Which of 9 crystals that contain tantalum has a formation energy of -0.623 eV/atom, within 0.100 eV/atom? We calculate the formation energy one candidate at a time with PBE in VASP.

For each candidate, the mean nearest-neighbour distance is known from earlier calculations and is listed below.

\begin{tabular}{lr}
\hline
candidate & mean nearest-neighbour distance (Å) \\
\hline
TaNbSi2 (Amm2) & 2.66 \\
Ta4Al8CuPt3 (Immm) & 2.79 \\
TaNb2CN2 (Imm2) & 2.18 \\
Ta2Co3Mo3 (Amm2) & 2.58 \\
Sc2TaAsN4 (P-6m2) & 2.23 \\
Ta2SbPS2 (Cm) & 2.52 \\
HfTaVC3 (C2/c) & 2.18 \\
RbLiTa2O6 (Amm2) & 2.02 \\
BaSrDyTaO6 (F-43m) & 2.23 \\
\hline
\end{tabular}

Among crystals that contain tantalum, previous calculations indicate that those with a larger mean nearest-neighbour distance tend to have a higher formation energy. The search uses this trend. The search begins with Ta2Co3Mo3. Its calculated formation energy is 0.152 eV/atom. To lower the result, the search moves to a smaller mean nearest-neighbour distance with Sc2TaAsN4 (2.23 Å), which gives -0.975 eV/atom. Since the value lies below the target, we choose Ta2SbPS2, a crystal with a larger mean nearest-neighbour distance (2.52 Å). It returns -0.589 eV/atom. This is the crystal sought, and the search ends after three runs.